**Searching among crystals that contain boron for a target shear modulus**

Using PET-OMat-S in UPET, we calculate the shear modulus of 10 crystals that contain boron one by one until a value of 160 GPa, within 5 GPa, is found.

For each candidate, the mean nearest-neighbour distance from earlier calculations is given in the table below.

| candidate | mean nearest-neighbour distance (Å) |
|---|---|
| B4AsPN2 (R3m) | 1.710 |
| Hf6AlBSb (P-6) | 2.727 |
| In4B4Sb5As3 (Pmm2) | 2.391 |
| Fe2Co2BC (Pm) | 1.905 |
| CaTiB4C4 (P4/m) | 1.728 |
| In2BSb3 (Imm2) | 2.504 |
| AlIn2B2Sb5 (C222_1) | 2.490 |
| Ga2B2Sb3P (Fmm2) | 2.246 |
| CrCoB2 (Amm2) | 1.976 |
| MnFe2CoB2 (Cm) | 2.135 |

Earlier results for crystals that contain boron show that those with a larger mean nearest-neighbour distance mostly have a lower shear modulus. This tendency guides the choice among the candidates. For Hf6AlBSb, the first candidate, the shear modulus comes out as 74 GPa. With the result below the target, we continue with MnFe2CoB2, whose mean nearest-neighbour distance is smaller at 2.135 Å. It gives 124 GPa. Since the result is too low, the next candidate should have a smaller mean nearest-neighbour distance. We choose CrCoB2, with 1.976 Å, and obtain 158 GPa. This value agrees with the target of 160 GPa within the tolerance, so this crystal is the one looked for.